# Volume per atom of SrGaCu2 (R-3m) as a function of strain along [0001] under uniaxial stress

Goal: find the strain along [0001] under uniaxial stress at which the volume per atom of SrGaCu2 (R-3m) equals 20.64 Å³ to within 0.02 Å³. Method: PET-MAD-S 1.6 calculations in UPET. For this question, the set of allowed settings is fixed: -1, -0.5, 0, +0.5 and +1 %.

The first setting tried is 0 %, which gives 20.69 Å³. The next run uses -1 % and gives 20.52 Å³. This choice follows from two facts: the value so far is too high, and stretching a crystal usually gives it more volume. A linear estimate from the last two runs puts the target near -0.29 %. We use the closest available setting, -0.5 %. It gives 20.60 Å³. No available setting meets the tolerance. The settings -0.5 % and 0 % are neighbours, and the target of 20.64 Å³ falls between their results. Of these, -0.5 % comes closest, with 20.60 Å³. Linear interpolation between them places the target at about -0.28 %.